Which of the crystals of space group Amm2 has the wanted density

Which of 13 crystals of space group Amm2 has a density of 6.257 g/cm³, within 0.200 g/cm³? The density is calculated for one candidate at a time, with PBE in the unnamed code.

For every candidate, the mean atomic mass is known in advance:

```
candidate,mean atomic mass (u)
ZrSnPb2O6,72.0
Zr3TiN2,58.3
Ba2TiSnO6,53.7
SrCaHf2O6,58.1
Mg3CdCu4O8,35.5
Ni2CuSn,74.9
MgZnCd2S4,55.3
Ge4SnPb3,128.9
In4SbAsP2,89.7
Al4NiAgPt2,83.1
Fe2CoNi,57.3
Co9Rh,63.3
SnH5CI3N2,45.4
```

A rule from earlier results applies to crystals of space group Amm2. Those with a higher mean atomic mass mostly have a higher density. So the mean atomic mass guides the choice.

1. The first candidate is SrCaHf2O6. Its density comes out at 6.755 g/cm³.
2. The value is above the target. Next is Ba2TiSnO6, with a lower mean atomic mass of 53.7 u. It gives 6.353 g/cm³.

The result matches 6.257 g/cm³ within the tolerance. The search among the crystals stops here.